The question is which of 8 films that contain molybdenum reaches a density of states near the Fermi level of 1.223 states/eV per atom, within 0.030 states/eV per atom. Each candidate is calculated in turn, with PBE in Quantum ESPRESSO 7.5. Table: mean nearest-neighbour distance for each candidate, from earlier calculations.

| candidate | crystal structure | film | mean nearest-neighbour distance (Å) |
|---|---|---|---|
| TiMoN2(10-10) | P-3m1 | 7.4 Å | 2.0813 |
| WMo3(0001) | R-3m | 5.5 Å | 2.5329 |
| MoO2(001) | P4_2/mnm | 6.4 Å | 1.8718 |
| MoSiGe(010) | P2_1/m | 6.8 Å | 2.5132 |
| W2Mo(100) | C2/m | 9.5 Å | 2.6700 |
| TiCu2Mo(100) | Pmn2_1 | 6.6 Å | 2.5117 |
| Ru3Mo2(001) | – | 10 Å, Mo at the surface | 2.6850 |
| TiMo5(100) | P2/m | 5.5 Å | 2.5311 |

Among films that contain molybdenum, a larger mean nearest-neighbour distance mostly goes with a higher density of states near the Fermi level, according to earlier results. We use this to choose the next candidate.

The first candidate, MoO2(001), gives 0.315 states/eV per atom. Below the target. Next candidate: WMo3(0001), with a larger mean nearest-neighbour distance of 2.5329 Å. Result: 1.112 states/eV per atom. A linear estimate places the target near a mean nearest-neighbour distance of 2.6250 Å. The next candidate is W2Mo(100) (2.6700 Å), the closest of those remaining, with a result of 1.010 states/eV per atom. This step went away from the target, although the rule of thumb said otherwise. So the mean nearest-neighbour distance does not explain everything. W2Mo(100) is set aside, and the search continues. Since the value is too low, we choose Ru3Mo2(001), with a larger mean nearest-neighbour distance of 2.6850 Å, and obtain 1.212 states/eV per atom. This is the crystal we were looking for. No further candidate is needed.